Target: an effective electron mass of 0.37 mₑ within 0.02 mₑ, among 11 crystals of three elements. Each candidate is calculated in turn with PBEsol in CP2K.

The band gap of the candidates, from earlier calculations:

```json
[
  {"candidate": "RbCdBr3", "structure": "P6_3/mmc", "band gap (eV)": 2.6},
  {"candidate": "Rb3AgCl4", "structure": "Pm-3m", "band gap (eV)": 1.8},
  {"candidate": "La2Hf2O7", "structure": "Cmc2_1", "band gap (eV)": 4.1},
  {"candidate": "MnInF3", "structure": "R3m", "band gap (eV)": 0.9},
  {"candidate": "ZnCO3", "structure": "R-3c", "band gap (eV)": 3.6},
  {"candidate": "HfSiC2", "structure": "P6_3mc", "band gap (eV)": 1.0},
  {"candidate": "ScInN2", "structure": "R3m", "band gap (eV)": 1.2},
  {"candidate": "Zr2Pb3O7", "structure": "I4/mmm", "band gap (eV)": 2.0},
  {"candidate": "CsMgCl3", "structure": "R-3m", "band gap (eV)": 4.9},
  {"candidate": "ScInN2", "structure": "C2/m", "band gap (eV)": 1.1},
  {"candidate": "CsK3H4", "structure": "Pm-3m", "band gap (eV)": 2.4}
]
```

The search is guided by earlier results for crystals of three elements: where the band gap is larger, the effective electron mass is mostly larger as well.

The first candidate, ScInN2 (C2/m), gives 0.17 mₑ. Since the result falls short, the next pick has a larger band gap: CsK3H4 at 2.4 eV, yielding 0.53 mₑ. A straight line through the last two results gives a band gap of about 1.8 eV. The nearest candidate left, Rb3AgCl4 with 1.8 eV, gives 0.38 mₑ. This crystal is the one looked for, and the search ends here.